To find the pressure that brings the refractive index at 589 nm of GeCl3 (R-3) to 1.805 (tolerance 0.010), we ran a series of G0W0+BSE calculations in VASP. Structural relaxation had been carried out beforehand with HSE06+D3. Within this study, runs can be made at 0, 1, 2, 3 and 4 GPa and at no other setting.

Our initial setting of 0 GPa gives 1.663. 2 GPa was tried next, because the first run, made at the end of the range of settings, gave a value that was too low and left candidates on one side only. It gave 1.800. No further settings were tried, as this value falls within the tolerance. The search thus required two runs.